This memo describes a search among 10 crystals of space group P2_1/m for one with a band gap of 0.26 eV, within 0.02 eV. Candidates are calculated one by one with rev-vdW-DF2 in VASP.

For each candidate, the mean nearest-neighbour distance is already known from previous calculations and is listed below.

```
candidate  mean nearest-neighbour distance (Å)
HfTeSe                                  2.7357
PdSeO3                                  1.8100
ZrPtSe4                                 2.5849
ZrTiTeSe3                               2.6596
HfPtSe4                                 2.5772
TiS3                                    2.2571
ReMoSe4                                 2.5261
PtSnSe4                                 2.5942
TiPtSe4                                 2.5350
HfTiTeSe3                               2.6486
```

Previous results for crystals of space group P2_1/m suggest that a larger mean nearest-neighbour distance is mostly accompanied by a smaller band gap. The next candidate is chosen on this basis.

A first calculation, for HfTeSe, gives 0.00 eV. To raise the result, the next crystal has a smaller mean nearest-neighbour distance: ReMoSe4, at 2.5261 Å. Its calculation gives 0.00 eV. The result lies below the target, so TiS3 is taken next because of its smaller mean nearest-neighbour distance of 2.2571 Å. It gives 0.26 eV. This is the crystal in question, and no further candidates are examined.